The target is a mean nearest-neighbour distance of 2.4015 Å for Al4AsP3 (R3m), with a tolerance of 0.0010 Å, and the setting to be varied is the share of As replaced by Sb. The calculations are done with PBE in VASP. The calculations are possible at the settings 0, 33.3, 66.7 and 100 % and at no others.

The search begins at 100 %, where the result is 2.4151 Å. With the first run at an extreme setting and its value too high, all remaining choices lay on one side. Of these, 66.7 % was taken next. Its result was 2.4083 Å. A linear estimate from the last two points puts the target at roughly 33 %. The next run is therefore made at 33.3 %, the nearest available setting, and gives 2.4011 Å. With this result the target of 2.4015 Å is met within the tolerance, and the search ends.